Among 10 crystals that contain carbon, which one reaches a mean nearest-neighbour distance of 2.057 Å, within 0.009 Å? Candidates are calculated one by one with PBEsol in GPAW.

Each candidate's mean atomic mass is already available and listed here.

| candidate | mean atomic mass (u) |
|---|---|
| NbCrSiC (R3m) | 46.2 |
| Al2CS (R3m) | 24.5 |
| Ge5C (I-4m2) | 62.5 |
| Nb2C (CdI2 type) | 65.9 |
| TaV2C2 (P6_3/mmc) | 61.4 |
| GePb3C2 (Cm) | 119.7 |
| V2AlC (P6_3/mmc) | 35.2 |
| ZrTa2C3 (I4/mmm) | 81.5 |
| Zn3SiGe2C3S3 (P31m) | 41.8 |
| ZrTaC (R3m) | 94.7 |

Earlier results for crystals that contain carbon show that those with a higher mean atomic mass mostly have a larger mean nearest-neighbour distance, which helps guide the choice.

For ZrTaC, the first candidate, the calculation gives 2.201 Å. To bring the value down, TaV2C2 is next, as its mean atomic mass is lower (61.4 u). The result is 2.053 Å. It falls within the tolerance, so the crystal has been found.